### Band gap across films with (11-20) faces that contain nitrogen

The question is which of 13 films with (11-20) faces that contain nitrogen has a band gap of 0.9 eV, within 0.1 eV. I calculated the band gap for one candidate at a time, with r2SCAN in VASP. I looked up the mean nearest-neighbour distance for each candidate in earlier calculations. The table below lists them.

```json
[
  {"candidate": "Ca2BrN(11-20)", "crystal structure": "R-3m", "film": "7.3 Å", "mean nearest-neighbour distance (Å)": 2.46},
  {"candidate": "TaWN2(11-20)", "crystal structure": "P-6m2", "film": "7.2 Å", "mean nearest-neighbour distance (Å)": 2.12},
  {"candidate": "AlBN2(11-20)", "crystal structure": "P3m1", "film": "10.0 Å", "mean nearest-neighbour distance (Å)": 1.60},
  {"candidate": "AlIn2P2N(11-20)", "crystal structure": "P3m1", "film": "5.8 Å", "mean nearest-neighbour distance (Å)": 2.23},
  {"candidate": "ScAlN2(11-20)", "crystal structure": "P3m1", "film": "10.0 Å", "mean nearest-neighbour distance (Å)": 1.90},
  {"candidate": "Ba2N(11-20)", "crystal structure": "R-3m", "film": "5.9 Å", "mean nearest-neighbour distance (Å)": 2.48},
  {"candidate": "ZnSiN2(11-20)", "crystal structure": "P3m1", "film": "9.1 Å", "mean nearest-neighbour distance (Å)": 1.76},
  {"candidate": "GaInAsN(11-20)", "crystal structure": "P3m1", "film": "5.6 Å", "mean nearest-neighbour distance (Å)": 2.07},
  {"candidate": "ZrHfN2(11-20)", "crystal structure": "P-6m2", "film": "6.3 Å", "mean nearest-neighbour distance (Å)": 2.12},
  {"candidate": "GaAlN2(11-20)", "crystal structure": "P3m1", "film": "6.3 Å", "mean nearest-neighbour distance (Å)": 1.84},
  {"candidate": "CdSiSbN(11-20)", "crystal structure": "P3m1", "film": "9.8 Å", "mean nearest-neighbour distance (Å)": 2.03},
  {"candidate": "HfMoN2(11-20)", "crystal structure": "P-6m2", "film": "5.9 Å", "mean nearest-neighbour distance (Å)": 2.09},
  {"candidate": "ScCu2IN2(11-20)", "crystal structure": "P-6m2", "film": "9.7 Å", "mean nearest-neighbour distance (Å)": 2.10}
]
```

Earlier results tell us something about films with (11-20) faces that contain nitrogen. When the mean nearest-neighbour distance is larger, the band gap is mostly smaller. I relied on that.

ScCu2IN2(11-20) came first. Its band gap is 0.0 eV. The value is too low. Next came ScAlN2(11-20), with a smaller mean nearest-neighbour distance of 1.90 Å. That gives 2.6 eV. The last two results, on a straight line, reach the target at a mean nearest-neighbour distance near 2.03 Å. Among the candidates left, CdSiSbN(11-20) is nearest with 2.03 Å. It comes out at 1.0 eV. So CdSiSbN(11-20) fits, with a result of 1.0 eV. I needed three runs to get there.